Target: a volume per atom of 27.93 Å³ for In2SbP (R3m), within 0.20 Å³. The setting varied is pressure, and each run uses PBEsol in VASP. No settings other than 0, 2, 4 and 8 GPa are available for calculation.

At 0 GPa, the first result is 29.86 Å³.

With the result too high and given that pressure lowers the volume per atom, the search moves to 4 GPa: 27.93 Å³. That meets the target of 27.93 Å³ within the tolerance, and the search stops after two runs.